Searching crystals of four elements for a wanted degree of spin polarisation near the Fermi level

This entry searches 8 crystals of four elements for one with a degree of spin polarisation near the Fermi level of 26 %, allowing 1 %. I calculate candidates in turn with LDA, using the unnamed code. Before these calculations, all structures were relaxed with PBEsol.

The mean atomic mass of each candidate is already known and is listed below.

```
candidate  structure  mean atomic mass (u)
VRuBi2O6      P4/mmm                    67
FeRuBi2O6     P4/mmm                    67
Sr2RuSnO6     P4/mmm                    49
MnFeNi5Pt       Immm                    75
Sr2RuPbO6     P4/mmm                    58
FeCoNiPt        Pmmm                    92
CdCu2SnO4      P-3m1                    53
SrHfTi2O6        R32                    46
```

For crystals of four elements, earlier results suggest that a higher mean atomic mass mostly goes with a higher degree of spin polarisation near the Fermi level, and the choice of candidates follows this. First candidate: FeCoNiPt, with a degree of spin polarisation near the Fermi level of 34 %. That is too high, so the next candidate should have a lower mean atomic mass: MnFeNi5Pt, with 75 u. It gives 26 %. With this, the crystal that meets the target of 26 % is found, and the search ends.